The ionisation energy of 8 films that contain indium is computed candidate by candidate at the HSE06@PBE level in GPAW until a value of 6.229 eV within 0.050 eV is obtained. The crystal structures were not relaxed in these calculations but taken from a prior relaxation with r2SCAN. For each candidate, the band gap obtained in earlier calculations is summarised in the table below.

| candidate | crystal structure | film | band gap (eV) |
|---|---|---|---|
| InI(001) | Cmcm | 4.7 Å | 2.58 |
| AlGa2InP4(010) | Cm | 3.9 Å | 2.76 |
| AgInTe2(110) | I-42d | 4.5 Å | 2.37 |
| Ga2In3P5(100) | C2 | 18.0 Å | 1.78 |
| AlIn2Sb2As(010) | Imm2 | 13.2 Å | 0.96 |
| Al2In3As3P2(010) | Cm | 6.2 Å | 1.24 |
| AlInTl2Se4(100) | I-42m | 12.0 Å | 1.42 |
| Al2GaInSb2P2(010) | Cm | 6.2 Å | 1.08 |

In previous results for films that contain indium, the band gap and the ionisation energy tend to rise together, so a larger band gap is taken to indicate a higher ionisation energy when candidates are selected.

The search begins with Al2In3As3P2(010), for which an ionisation energy of 5.685 eV is calculated. A larger band gap is sought next because the value is too low, and AgInTe2(110), with a band gap of 2.37 eV, gives 5.926 eV. As the result is too low, AlGa2InP4(010) is calculated next, its band gap of 2.76 eV being larger. It yields 6.219 eV. The target of 6.229 eV is thus met by this crystal, and no further candidates were examined.